Calculations with PBE in CP2K 2026.2 serve to find the pressure that brings the lattice parameter a of HfN (rock salt) to 4.499 Å, to within 0.005 Å. Calculations are available only at 0, 5, 10 and 20 GPa, so the answer must be chosen from these settings.

The first run, at 0 GPa, gives 4.516 Å.

The value so far is too high. Since pressure usually shortens the lattice parameters, the next run uses 5 GPa, which gives 4.489 Å.

With 4.499 Å lying between the results for the adjacent settings 0 GPa and 5 GPa, and neither result within the tolerance, no setting qualifies. The result for 5 GPa, 4.489 Å, is the closest. Linear interpolation suggests about 3.1 GPa as the setting that would reach the target.